Searching crystals that contain cadmium for a target band gap

Which of 15 crystals that contain cadmium has a band gap of 1.2 eV, within 0.1 eV? We calculate the band gap with WC in Quantum ESPRESSO, one candidate after another. The crystal structures come from an earlier relaxation with r2SCAN.

We start from the known mean atomic mass of the candidates, listed below.

| candidate | structure | mean atomic mass (u) |
|---|---|---|
| Cd4TeS3 | P-43m | 84.2 |
| Cd6SeS5 | Cm | 76.1 |
| MgCdS2 | P3m1 | 50.2 |
| Cd2SiGeP4 | I-4 | 56.2 |
| Cd2SiGeAs3P | P1 | 72.7 |
| Na2CdSiO4 | C222_1 | 31.3 |
| Sc3AlCd2O8 | R-3m | 36.8 |
| Cd4Te3S | P-43m | 108.1 |
| Cd4Hg2TeSe5 | P3m1 | 114.4 |
| Mg2Cd2HgSe5 | C2 | 86.9 |
| MgCd2S3 | P6_3mc | 57.6 |
| CdCN2 | R-3m | 38.1 |
| Cd2SiGeAsP3 | P1 | 61.7 |
| KCdI3 | cubic perovskite | 106.4 |
| CdGeP2 | I-42d | 61.7 |

For crystals that contain cadmium, earlier results link a higher mean atomic mass to a mostly smaller band gap, and the search relies on this link.

For the first candidate, CdGeP2, the calculation yields 0.7 eV. This is too low, so we turn to a crystal with a lower mean atomic mass: MgCdS2, with 50.2 u, which gives 1.8 eV. From a linear estimate through the last two results, the target lies at a mean atomic mass of about 56.5 u. The closest remaining crystal, Cd2SiGeP4 (56.2 u), gives 1.2 eV. The value lies within the tolerance, so this is the crystal in question and no further candidates need checking.